The question is which of 11 crystals that contain gallium reaches a formation energy of -0.419 eV/atom within 0.030 eV/atom. Each candidate gets its own PBE calculation in ABINIT.

Below are the candidates with their known mean atomic mass.

```
candidate	structure	mean atomic mass (u)
Al3Ga2Sb2As2P	Cm	64.47
Al2GaInPN3	Pm	38.94
GaAuBi2	P4/mmm	171.16
AlGaIn6P8	P1	64.59
GaB2Sb2As	P3m1	68.30
Ga4Sb2AsP	Pm	78.54
AlGa5N6	Cm	38.30
GaInP2	Cm	61.62
GaFe2P	P2_1	53.10
AlGa5As6	C222	68.76
GaAl3N4	Pm	25.84
```

Among crystals that contain gallium, a higher mean atomic mass has mostly gone with a higher formation energy in earlier results, so I let that guide which candidate to try.

1. For GaB2Sb2As, the first candidate, I get 0.339 eV/atom.
2. That is too high, so I take a crystal with a lower mean atomic mass: GaAl3N4, with 25.84 u. It gives -1.165 eV/atom.
3. Going by a straight line through the last two results, the target lies near a mean atomic mass of 46.90 u. The closest remaining candidate is GaFe2P, at 53.10 u, which gives -0.285 eV/atom.
4. The last two results define a straight line that reaches the target at a mean atomic mass of about 48.95 u. Of the candidates not yet calculated, Al2GaInPN3 (38.94 u) is closest, and its result is -0.425 eV/atom.

This crystal meets the target within the tolerance, and I stopped after four runs.